At which pressure does the Fermi velocity of Os (hcp) reach 8.09 ×10⁵ m/s, within 0.01 ×10⁵ m/s? This is answered by calculations with PBEsol in VASP 6.6.1. For this question, the available settings are 0, 2.5, 5 and 7.5 GPa only.

We begin at 7.5 GPa, which yields 8.14 ×10⁵ m/s. An extreme setting was used first, and the value it produced is above the target. Because no setting lies further out, the search proceeds inward to 5 GPa, which gives 8.09 ×10⁵ m/s. The target is reached within the tolerance after two runs, and the search ends here.